Goal: one of 17 crystals that contain niobium with a formation energy of -0.89 eV/atom, within 0.10 eV/atom. Candidates are calculated singly with MACE-MPA-0 in MACE. The mean nearest-neighbour distance of each candidate is known from earlier calculations and is listed below.

```
candidate	structure	mean nearest-neighbour distance (Å)
TaNbGa2N4	P3m1	2.133
Na2NbSbO6	R3	2.059
Nb2V4N3	C2/m	2.021
NbS	WC type	2.517
Ta2NbC3	I4/mmm	2.230
NbAu3	Fm-3m	2.858
LaNbPb2O6	Fm-3m	2.250
NbAg2BiO6	R3	2.110
Zr2Ta3NbN3	Cm	2.184
NbGaO4	P2/c	1.951
TaNb3P4	P1	2.512
NbCu5	R-3c	2.595
CsLiNb2O6	R3m	2.012
Nb2W3	Fmmm	2.767
NbCrCN	R3m	2.074
TaNb2Ge6	C222	2.698
NbSi2	fluorite	2.632
```

The choice follows what earlier results show for crystals that contain niobium, namely that the formation energy tends to rise with the mean nearest-neighbour distance.

The search begins with CsLiNb2O6. Its formation energy is -2.45 eV/atom. That is too low, so I take a crystal with a larger mean nearest-neighbour distance next: TaNb3P4, whose mean nearest-neighbour distance is 2.512 Å. It gives -0.95 eV/atom. This is the crystal I was looking for, so the search ends here.